Finding the strain along [0001] under uniaxial stress that gives AlCuO2 (R-3m) the wanted density

At which strain along [0001] under uniaxial stress does the density of AlCuO2 (R-3m) reach 5.17 g/cm³, within 0.01 g/cm³? We answer this with calculations using rigid-ion Morse in LAMMPS. Only the settings -2, -1, 0, +1 and +2 % can be used for the runs, so we have to pick from this list.

We start at +2 % and get 5.09 g/cm³. The value so far is too low. Since stretching a crystal usually lowers its density, the next run uses 0 %, and it gives 5.17 g/cm³. Good, that lies within the tolerance of the target value. The search ends here.